Calculations with MACE-MPA-0 in MACE are used to identify, among 13 crystals that contain zinc, a crystal with a volume per atom of 20.464 Å³, within 0.700 Å³. Candidates are taken one at a time.

The candidates and their known mean atomic mass are listed below.

```
candidate	structure	mean atomic mass (u)
Zn2PbSbP	P4mm	98.14
HfTiZn2O6	C2/m	45.31
Zn2CuO3	P6_3mc	40.38
ZnHg3Se4	Cm	122.88
LiZn2Ni	Heusler	49.10
Zn6SeS5	P3m1	52.63
ZnGa2GeO6	I4/m	37.34
MgZn4SnO6	P3m1	41.71
Zn2Hg2SeS3	R3m	88.39
ZnCdO2	Pmn2_1	52.45
BaCaZnN2	Cmcm	54.16
Zn3BeTe4	Cc	89.44
Mg2ZnSi3N6	Cm	23.52
```

Earlier results for crystals that contain zinc show that a higher mean atomic mass mostly goes with a larger volume per atom. This tendency guided the choice of candidates.

Starting with LiZn2Ni, the calculated value is 12.817 Å³. To raise the result, a candidate with a higher mean atomic mass is selected: Zn2Hg2SeS3 (88.39 u), giving 24.435 Å³. The result lies above the target, so BaCaZnN2, whose mean atomic mass is lower at 54.16 u, is calculated next. It yields 19.997 Å³. This crystal is therefore the one sought.